Selecting from crystals that contain tellurium by minimum direct gap

This search goes through 13 crystals that contain tellurium, calculating the minimum direct gap of each in turn with PBE in Quantum ESPRESSO 7.5, until one reaches 1.77 eV within 0.05 eV.

Already known for every candidate is its mean atomic mass, given here.

```
candidate   structure  mean atomic mass (u)
Mn2InCuTe4      I-42m                   100
ScSbTeS2         Imm2                    72
ZnPbTe2          P3m1                   132
Ga2TeS2        I4_1md                    66
Mg8Te3SeS4       P3m1                    49
K3GaTe3        P2_1/c                    81
B2TeS2         I4_1md                    43
Mg3Te2Se         P3m1                    68
Ba6SiTeN2       P-6m2                   101
MgCd2Te2S        Imm2                    89
La2ZnP2Te       P-6m2                    89
Na2Ag2TeO        Cmm2                    68
KYTeS             R3m                    72
```

Earlier results for crystals that contain tellurium show that those with a higher mean atomic mass mostly have a smaller minimum direct gap. This guides the choice.

Starting with KYTeS gives 2.15 eV.

With the value too high, MgCd2Te2S is tried next for its higher mean atomic mass of 89 u. Result: 0.86 eV.

From the last two results, a straight line points to a mean atomic mass near 77 u. Running K3GaTe3, at 81 u, gives 1.74 eV.

K3GaTe3 meets the target of 1.77 eV with 1.74 eV, after three runs.